Search over pressure for a target mean nearest-neighbour distance of Ti2Si3C5 (P3m1)

Target: a mean nearest-neighbour distance of 1.9217 Å (within 0.0010 Å) for Ti2Si3C5 (P3m1). The pressure is varied and each setting is calculated with PBE in GPAW. Calculations are available only at 0, 2, 4 and 8 GPa.

The first run, at 4 GPa, gives 1.9160 Å. The value so far is too low. Since pressure usually brings the atoms closer together, the next run uses 2 GPa, which gives 1.9223 Å.

This satisfies the tolerance. No more settings are tried. Interpolation between the runs puts the exact value of 1.9217 Å at about 2.19 GPa.